Which of 11 crystals that contain lanthanum has a transverse speed of sound of 2.371 km/s, within 0.060 km/s? To answer this, candidates are calculated one after another with PET-MAD-S 1.6 in UPET.

Earlier calculations provide the mean nearest-neighbour distance of each candidate, as listed below.

| candidate | structure | mean nearest-neighbour distance (Å) |
|---|---|---|
| LaYSb2 | P4/mmm | 3.1941 |
| LaS | rock salt | 2.9471 |
| La3AlP | Pm-3m | 3.0022 |
| LaAl3Pt | I4mm | 2.6235 |
| LaScAlN3 | P3m1 | 2.2623 |
| La3Cd2Hg | P-3m1 | 3.3485 |
| LaO | rock salt | 2.5747 |
| La2MgZn | P4/mmm | 3.3480 |
| La2BiTe | I4_1/amd | 3.2776 |
| LaGa3Au | I-4m2 | 2.6955 |
| Th3LaZn2 | Fmm2 | 3.0638 |

The next candidate was chosen using a trend from earlier results for crystals that contain lanthanum: a larger mean nearest-neighbour distance mostly goes with a lower transverse speed of sound.

LaGa3Au is calculated first, with a result of 1.917 km/s.

Because this is too low, we move to a smaller mean nearest-neighbour distance and calculate LaO, whose mean nearest-neighbour distance is 2.5747 Å. This gives 2.887 km/s.

A linear estimate from the last two results points to a mean nearest-neighbour distance of about 2.6390 Å. The closest remaining candidate is LaAl3Pt, with 2.6235 Å, which gives 2.360 km/s.

The result matches the target of 2.371 km/s within the tolerance, so this crystal is the one sought.